Runs with SevenNet-0 in SevenNet 0.13.0 search for the biaxial strain in the (0001) plane that brings the mean nearest-neighbour distance of Ga2SbP (R3m) to 2.4578 Å, within 0.0006 Å. The available settings are -0.5, 0, +0.5 and +1 %, and nothing in between can be run.

A first calculation at +0.5 % returns 2.4534 Å.

The value so far is too low. Since stretching a crystal usually moves its atoms apart, the next setting is +1 %. It gives 2.4574 Å.

Here the search ends, since the result is within the tolerance.